We search 8 crystals of space group I-4m2 that contain selenium for an effective hole mass of 0.195 mₑ within 0.005 mₑ, calculating each candidate separately with PBEsol in VASP 6.6.1. From earlier calculations, the band gap of every candidate is known:

| candidate | band gap (eV) |
|---|---|
| Zn4CdSe5 | 1.0 |
| MgZn2Te2Se | 1.4 |
| Zn3TeSe2 | 1.0 |
| Cd7Se2S5 | 0.8 |
| Zn2HgSe2S | 0.4 |
| Cd3TeSe2 | 0.4 |
| ZnCd2Se3 | 0.6 |
| Zn8Te4SeS3 | 0.9 |

For crystals of space group I-4m2 that contain selenium, earlier results link a larger band gap to a larger effective hole mass in most cases, and the choice of the next candidate follows this trend.

MgZn2Te2Se comes first and gives an effective hole mass of 0.259 mₑ. Too high, so we choose Zn3TeSe2, whose band gap is smaller at 1.0 eV. Its result is 0.198 mₑ. This crystal reaches the target of 0.195 mₑ within the tolerance, and the search stops.